The aim is to find the biaxial strain in the plane normal to [111] at which the energy above the undeformed crystal of InP (zinc blende) reaches 3.7 meV/atom, within 0.7 meV/atom. Calculations with r2SCAN in the unnamed plane-wave code are used. Only the settings -2.5, -2.08, -1.67, -1.25, -0.83 and -0.42 % are accessible to the calculations.

We start at -1.67 % and obtain 6.7 meV/atom. Because the energy rises as the crystal is deformed further, a value that is too high points to the next setting, -0.83 %. It gives 1.6 meV/atom.

Since the target falls between the runs at -1.67 % and -0.83 %, the next run is at -1.25 %, giving 3.7 meV/atom. This satisfies the target within tolerance, and the search ends.